This section determines the share of Au replaced by Pt at which the volume per atom of AgAu4 (P-1) equals 15.695 Å³ to within 0.070 Å³, using PBEsol calculations in VASP 6.6.1. The set of settings at which runs are possible is limited to 0, 25, 62.5, 75 and 100 %.

At 100 %, the first calculation yields 15.264 Å³. The search began at an extreme of the available settings. The value obtained there was too low, which leaves only settings on one side. Of these, 62.5 % is taken next and gives 15.845 Å³. The straight line through the two most recent results meets the target at roughly 72 %. At 75 %, the nearest setting that can be used, the calculation gives 15.658 Å³. Since this is within the tolerance, the search terminates here, having required three runs.